Among 10 crystals that contain lithium, we search for an electronic permittivity of 2.55, with a tolerance of 0.10. The electronic permittivity is calculated for one candidate after another, with PBEsol in VASP.

The table below lists the minimum direct gap of each candidate. These values come from earlier calculations.

```
candidate          minimum direct gap (eV)
LiAg2PS4 (I-42m)                     1.783
Li3NbS4 (P-43m)                      3.073
LiInSe2 (Pna2_1)                     1.653
Li2ZrWO6 (P4/m)                      2.120
Li3NbTe3Se (R3m)                     1.904
Li2SiN2 (I4/mmm)                     1.631
KLiTa2O6 (C2)                        4.343
LiGaO2 (I4_1/amd)                    3.702
Li5AgSO2 (P4/mmm)                    2.556
Li2SO4 (Cmcm)                        6.471
```

The choice was guided by earlier results for crystals that contain lithium. In that group, those with a larger minimum direct gap mostly have a lower electronic permittivity.

1. For LiAg2PS4, the first candidate, we get 6.42.
2. That value is too high. We move to a larger minimum direct gap and take Li2SO4, whose minimum direct gap is 6.471 eV. The result is 2.61.

It meets the target within the tolerance. The search needed two runs to find this crystal.